# Choosing the thickness of a film with (100) faces that gives AuPS4 (I-4) a wanted minimum direct gap

Using PBE in Quantum ESPRESSO, we look for the thickness of a film with (100) faces that brings the minimum direct gap of AuPS4 (I-4) to 1.25 eV, within 0.05 eV. We're limited here, because the only settings available for a run are 6.6, 9.8, 13.1 and 16.4 Å.

Our opening run at 13.1 Å yields 0.56 eV. That is too low, and from a single run we can't tell which way to move, so the second run goes at 9.8 Å. It gives 0.92 eV.

The step was in the right direction but too small. At 6.6 Å, further on, we get 1.27 eV. That is close enough, and with three runs made the search is finished.

If you want the whole sequence at a glance, every run so far is in the table below, in the order it was made.

```
thickness (Å)  minimum direct gap (eV)
13.1                              0.56
9.8                               0.92
6.6                               1.27
```